Using MACE 0.3.16 with MACE-MPA-0, candidates among 11 crystals of space group R3m that contain tin are calculated one by one until one has a maximum zone-centre phonon frequency without LO shift of 427 cm⁻¹, within 20 cm⁻¹. From previous calculations, the bulk modulus of each candidate is listed below.

| candidate | bulk modulus (GPa) |
|---|---|
| CdCu3SiSnO8 | 119 |
| SiGe6Sn3 | 60 |
| Li2Ga2CdSn | 35 |
| Li4CdAu2Sn | 52 |
| Li4Au2SiSn | 66 |
| Ge3Sn2Te4Se | 28 |
| Li4Au2SnPb | 51 |
| ZrHfGeSnO6 | 113 |
| Fe3GeSn | 87 |
| Si9Sn | 79 |
| ZnAu2Sn2Pb | 50 |

Guide for the choice: in earlier results for crystals of space group R3m that contain tin, bulk modulus and maximum zone-centre phonon frequency without LO shift mostly rise together.

Beginning with Li4CdAu2Sn gives 339 cm⁻¹.

To bring the value up, SiGe6Sn3 is chosen (bulk modulus 60 GPa, higher). Result: 328 cm⁻¹.

SiGe6Sn3 does not fit the trend and moves the value away from the target. The bulk modulus cannot be the whole story. To bring the value up, Li4Au2SiSn is chosen (bulk modulus 66 GPa, higher). Result: 367 cm⁻¹.

By a straight-line estimate the target lies at a bulk modulus of about 75 GPa. Next is Si9Sn (79 GPa), the closest left: 422 cm⁻¹.

It meets the target of 427 cm⁻¹. This is the crystal sought.